For GaInBiAs (Pmm2), the biaxial strain in the (100) plane is varied until the mean nearest-neighbour distance equals 2.6591 Å within 0.0020 Å. All runs use PBE in VASP 6.6.1. The available settings are limited to -2.4, -1.2, 0, +1.2 and +2.4 %.

At -1.2 %, the first result is 2.6495 Å. So far the result is too low. It is known that stretching a crystal usually moves its atoms apart. The next setting was therefore 0 %, which gave 2.6601 Å. The search is complete after two runs: at 0 %, the result is 2.6601 Å.